### Tuning the mean nearest-neighbour distance of KNaTiO3 (C2/c) by strain along [010] under uniaxial stress

This search looks for the strain along [010] under uniaxial stress that gives KNaTiO3 (C2/c) a mean nearest-neighbour distance of 2.0694 Å, with a tolerance of 0.0010 Å. All runs use PET-OMAD-S in UPET. The available settings are limited to -3, -1.5, 0, +1.5 and +3 %.

The search starts at 0 %, which gives 2.0654 Å. It is known that stretching a crystal usually moves its atoms apart. The value so far being too low, +3 % was chosen next and gave 2.0721 Å. A straight line through the last two runs reaches the target at about +1.8 %. The nearest available setting, +1.5 %, gives 2.0696 Å. The value is close enough to the target, so no further run is needed. The search took three runs.

The table below lists all runs described above, in the order in which they were made.

| strain (%) | mean nearest-neighbour distance (Å) |
|---|---|
| 0 | 2.0654 |
| 3 | 2.0721 |
| 1.5 | 2.0696 |